The biaxial strain in the (010) plane giving a volume per atom of 9.151 Å³ ± 0.010 Å³ for Mn4AlGaB4 (Cmmm) is sought. Runs are made with PBEsol in GPAW. Calculations can be carried out at -1, 0, +1 and +2 % and at no other settings.

The first run is made at 0 %. Result: 8.973 Å³.

Because stretching a crystal usually gives it more volume, and the value obtained so far is too low, the search was moved to +1 %. This run gave 9.060 Å³.

The linear estimate is about +2.0 %. Nearest setting: +2 %. Result: 9.155 Å³.

The result lies within the tolerance of the target, so the search was ended after three runs.